Target change in volume per atom: −0.414 %, within 0.100 %. Candidates: 10 point defects in crystals that contain cadmium. Calculated one by one, r2SCAN+SOC, the unnamed code. Earlier calculations give the distance to the site's neighbours of each candidate. They are listed below.

```
candidate      crystal structure                      defect  mean distance to neighbours (Å)
ZnCdSn2As4                   I-4  In-doped, cell of 40 atoms                           2.6537
CdSe                 zinc blende  Sb-doped, cell of 32 atoms                           2.8161
CdS                  zinc blende  Lu-doped, cell of 32 atoms                           2.5541
CdP2                      Pna2_1  Zn-doped, cell of 24 atoms                           2.4435
CdSnAs2                    P-4m2  Si-doped, cell of 32 atoms                           2.5701
Cd3Hg2SeS4                 I-4m2  Sb-doped, cell of 30 atoms                           2.6490
CdCu2GeS4                 Pmn2_1  Bi-doped, cell of 32 atoms                           2.6279
CdAg2GeTe2Se2                 C2  Pb-doped, cell of 32 atoms                           3.0121
CdHgTeS                    P-4m2                      25% Ga                           2.4994
CdSnP2                     I-42d  Ag-doped, cell of 32 atoms                           2.4927
```

For point defects in crystals that contain cadmium, a larger distance to the site's neighbours mostly goes with a larger change in volume per atom. That is from earlier results. We use it to pick the next candidate.

1. Started with Zn-doped CdP2. Got −2.095 %.
2. Too low a result points to a larger distance to the site's neighbours, and Si-doped CdSnAs2, at 2.5701 Å, is calculated next, yielding −0.352 %.

This crystal is the one we wanted. Search done after two runs.